**Matching a chosen elastic constant C33 among crystals of space group P3m1: a worked exercise**

There are 9 candidates, all of them crystals of space group P3m1. We want one with an elastic constant C33 of 131.51 GPa, accurate to 4.00 GPa. The calculations use PBEsol, run in VASP.

Earlier calculations give the mean nearest-neighbour distance of each candidate. The table below lists these values.

```
candidate,mean nearest-neighbour distance (Å)
ZnCdNF,2.0903
GaIn2AsP2,2.4905
Be3Cd3Se5S,2.3225
MgCd3Te2Se2,2.6895
ZnCdTeSe,2.5873
ZnSiAsP,2.2841
MgBeHg2Te4,2.6691
Cd2HgTe3,2.8137
Al3CoNiRu,2.4740
```

Among crystals of space group P3m1, a larger mean nearest-neighbour distance mostly goes with a lower elastic constant C33. This is known from earlier results. It helps us choose the next candidate. Step 1: calculate MgCd3Te2Se2. The result is 71.90 GPa. We are below the target. We therefore move to a smaller mean nearest-neighbour distance. The candidate ZnCdTeSe has 2.5873 Å and gives 94.55 GPa. The linear estimate gives a mean nearest-neighbour distance of 2.4205 Å. The best match left is Al3CoNiRu, at 2.4740 Å. The calculation gives 377.81 GPa. A linear estimate from the last two results suggests a mean nearest-neighbour distance of about 2.5725 Å. Among those left, GaIn2AsP2 is nearest, at 2.4905 Å. Its result is 130.95 GPa. The result agrees with the target 131.51 GPa within the tolerance. The search ends with this crystal after four runs.